Among 9 crystals of the Cu3Au type, one is sought whose density equals 2.353 g/cm³, to within 0.300 g/cm³. Candidates are calculated one after another with LDA, using Quantum ESPRESSO 7.5.

The following table lists the candidates together with their mean atomic mass, which is already known.

```
candidate  mean atomic mass (u)
TaGa3                        98
Mg3P                         26
Ni3Ge                        62
Al3In                        49
CuHg3                       166
Ni3Pb                        96
Ni3Sn                        74
Ni3Si                        51
ScPd3                        91
```

For crystals of the Cu3Au type, the mean atomic mass and the density have been found to rise together in most cases, which informs the selection of the next candidate. The first calculation concerns Al3In and yields a density of 4.469 g/cm³. The value lies above the target. The next candidate is therefore Mg3P, with a lower mean atomic mass of 26 u, and its calculation yields 2.402 g/cm³. Accordingly, this is the crystal sought, and no further candidates need to be examined.